We searched for the share of La replaced by Lu that brought the formation energy of La3YO6 (Pm) to -3.560 eV/atom, within 0.008 eV/atom, using SevenNet-l3i5+D3(BJ) calculations performed with SevenNet 0.13.0. The grid of settings comprised 0, 33.3, 66.7 and 100 % only.

The first run, at 66.7 %, gave -3.607 eV/atom. Since the value was below the target and one run gave no indication of direction, a second calculation was performed at 33.3 %, yielding -3.565 eV/atom. This lay close enough to the target of -3.560 eV/atom, and the search stopped after two runs.